The task is to find which of 9 crystals of four elements has a minimum direct gap of 1.996 eV, within 0.070 eV. The minimum direct gap is calculated for one candidate at a time with mBEEF in VASP. The crystal structures had been relaxed beforehand with r2SCAN.

For each candidate, the mean atomic mass is known in advance. The values are as follows.

| candidate | structure | mean atomic mass (u) |
|---|---|---|
| Pb6Te3SeS2 | Pmmm | 147.4 |
| LaYV2O8 | I-4 | 38.1 |
| Cu2ZnSnS4 | I-4 | 54.9 |
| GaInCdO4 | R3m | 51.6 |
| Sc2AlInN4 | Cm | 36.0 |
| Al2In2SbAs3 | Amm2 | 78.8 |
| Cu2ZnSnS4 | P-42c | 54.9 |
| LaCdPO | R-3m | 74.6 |
| Zn2Cd2TeS3 | R3m | 72.4 |

Among crystals of four elements, a higher mean atomic mass has in earlier results mostly gone with a smaller minimum direct gap, and the choice is made accordingly.

The first candidate is Pb6Te3SeS2, with a calculated minimum direct gap of 0.399 eV. With the value too low, the next choice is Al2In2SbAs3, whose mean atomic mass of 78.8 u is lower. The calculation gives 0.255 eV. The value for Al2In2SbAs3 runs counter to the rule of thumb and moves away from the target. Factors other than the mean atomic mass evidently contribute, and further candidates are examined. Since the value falls short of the target, the search moves to a lower mean atomic mass and takes LaYV2O8 (38.1 u). Its result is 3.308 eV. With the value too high, the next choice is LaCdPO, whose mean atomic mass of 74.6 u is higher. The calculation gives 1.952 eV. This lies within the tolerance, which identifies this crystal as the one sought.